Which of 14 crystals that contain iron has a maximum atomic spin moment of 2.2 μB within 0.1 μB? Candidates are calculated one at a time with LDA in GPAW 26.7.0. Structures: relaxed in advance with rev-vdW-DF2, not with the method used for these values. For each candidate, density of states near the Fermi level is already available from earlier calculations:

| candidate | structure | DOS within 0.2 eV of the Fermi level (states/eV per atom) |
|---|---|---|
| MnFeTeSe | Pmm2 | 0.69 |
| Fe2AsI | P4mm | 0.62 |
| Fe2AsCl | P4mm | 0.53 |
| FeI2 | P-3m1 | 1.26 |
| NbFeS4 | P2/m | 0.58 |
| Ga2FeS4 | P-3m1 | 0.67 |
| FeClO | Pmmn | 1.23 |
| CdFeO2 | P4/mmm | 0.56 |
| FeBr2 | P-3m1 | 1.01 |
| FeI2 | CdI2 type | 1.26 |
| Fe2PCl | P4mm | 0.73 |
| Fe2TeSe | P4mm | 0.92 |
| MnFeP2S6 | C2 | 0.86 |
| FeCuTeSe | Pmm2 | 0.83 |

Among crystals that contain iron, density of states near the Fermi level and maximum atomic spin moment mostly rise together in earlier results: a higher density of states near the Fermi level goes with a larger maximum atomic spin moment. The search uses this.

First run: MnFeP2S6, giving 3.7 μB.

The last value is too high. Moving to a lower density of states near the Fermi level, the next candidate is Fe2AsCl, with 0.53 states/eV per atom. It gives 2.2 μB.

The target of 2.2 μB is met by this crystal, and the search stops here.